Progress on matching a set formation energy among crystals that contain zirconium

The question for this part of the work was which of 11 crystals that contain zirconium reaches a formation energy of −1.4119 eV/atom, within 0.1000 eV/atom. We answered it with LDA calculations in SIESTA, one candidate after another.

As a starting point, the mean nearest-neighbour distance of each candidate, obtained in earlier calculations, is given in the table below.

| candidate | mean nearest-neighbour distance (Å) |
|---|---|
| ZrRu3N4 (C2/m) | 2.0952 |
| Zr2InN (P6_3/mmc) | 2.4526 |
| ZrHfTi4N6 (C2) | 2.1103 |
| ZrHfCd2O6 (R3) | 2.0685 |
| Zr3SiO8 (Amm2) | 1.9117 |
| ZrZnCu2 (Heusler) | 2.6045 |
| ZrTiN2 (R-3m) | 2.1599 |
| ZrCoP (half-Heusler) | 2.4291 |
| Sc2ZrNbAg4 (Pmm2) | 2.8518 |
| ZrSe2 (Pa-3) | 2.6794 |
| ZrNbO4 (P2_1) | 2.0534 |

The selection was guided by the trend seen earlier for crystals that contain zirconium, in which a larger mean nearest-neighbour distance mostly comes with a higher formation energy.

For ZrHfTi4N6, the first candidate, the formation energy turned out to be −2.3831 eV/atom. With the value below the target, we moved to Zr2InN, whose mean nearest-neighbour distance of 2.4526 Å is larger, and found −1.4686 eV/atom. That matches the target of −1.4119 eV/atom, and the search was complete.